Targeting a given ionisation energy within films with (11-20) faces

The search covers 11 films with (11-20) faces, looking for an ionisation energy of 6.1 eV with a tolerance of 0.1 eV. Each candidate is calculated separately with PBE in Quantum ESPRESSO 7.5. Earlier calculations give the band gap of each candidate, listed in the table below.

| candidate | crystal structure | film | band gap (eV) |
|---|---|---|---|
| LaBiS3(11-20) | P3m1 | 4.6 Å | 1.562 |
| Ge4SnTe4S(11-20) | R3m | 8.4 Å | 0.772 |
| ScInN2(11-20) | R-3m | 6.6 Å | 0.368 |
| LuF3(11-20) | P-3m1 | 5.8 Å | 6.645 |
| GeSn(11-20) | R-3m | 8.8 Å, H-capped | 0.255 |
| Sb(11-20) | R-3m | 6.6 Å | 0.284 |
| NaBiF4(11-20) | R-3m | 6.2 Å | 3.787 |
| Mg2ZnHgTe4(11-20) | R3m | 6.9 Å | 1.578 |
| Sn5Se3S2(11-20) | R-3m | 6.3 Å | 0.407 |
| MgCd2Te3(11-20) | P3m1 | 7.0 Å | 1.748 |
| Mg2BeCd2Te5(11-20) | R3m | 9.0 Å | 1.931 |

The choice is guided by earlier results for films with (11-20) faces: in these, a larger band gap mostly comes with a higher ionisation energy.

The search opens with LuF3(11-20), at 8.3 eV.

A value that is too high calls for a smaller band gap, so Mg2BeCd2Te5(11-20), whose band gap is 1.931 eV, is calculated next, giving 5.5 eV.

Since the result falls short of the target, the next choice is NaBiF4(11-20), whose band gap of 3.787 eV is larger. It yields 6.5 eV.

At this point the search is closed without a result. Its guiding rule and the values obtained so far require band gap between 1.931 eV and 3.787 eV. The untried candidates all lie outside this window. The nearest computed value was NaBiF4(11-20)'s, at 6.5 eV.